Crystals that contain sulfur with a given band gap

The search seeks, among 16 crystals that contain sulfur, one with a band gap of 1.1 eV to within 0.1 eV, calculating each candidate in turn with PBE+D3(BJ) in CP2K 2026.2.

Earlier calculations give the following formation energies for the candidates.

| candidate | formation energy (eV/atom) |
|---|---|
| Ga8Se7S (Cm) | −0.61 |
| P2S3 (Pnma) | −0.16 |
| In2CS (P3m1) | 0.20 |
| Li3PSeS3 (Cm) | −0.97 |
| ZnS (R3m) | −0.91 |
| InBiS3 (Cm) | −0.46 |
| GeSnSe2S2 (C2) | −0.31 |
| MgZn2Cd2S5 (R3m) | −0.92 |
| Sn3Se2S4 (P3m1) | −0.40 |
| Bi4Sb4TeSe5S6 (Pm) | −0.29 |
| MgZn2CdS4 (Cm) | −0.98 |
| Zn3SO2 (Imm2) | −1.21 |
| NaS (zinc blende) | −0.13 |
| MgHgS2 (P-4m2) | −0.83 |
| GeS2 (Ibam) | −0.37 |
| Sn4Te2SeS5 (Pm) | −0.34 |

In earlier results for crystals that contain sulfur, those with a higher formation energy mostly showed a smaller band gap. Candidates are chosen with this in mind. Starting with Bi4Sb4TeSe5S6, the result is 0.3 eV. Too low, so the search turns to a lower formation energy, choosing Ga8Se7S (−0.61 eV/atom), which gives 0.8 eV. From the last two results, a linear estimate gives a formation energy of about −0.80 eV/atom. The closest candidate left is MgHgS2 (−0.83 eV/atom), which gives 1.1 eV. The search ends here, as this crystal fulfils the requirement.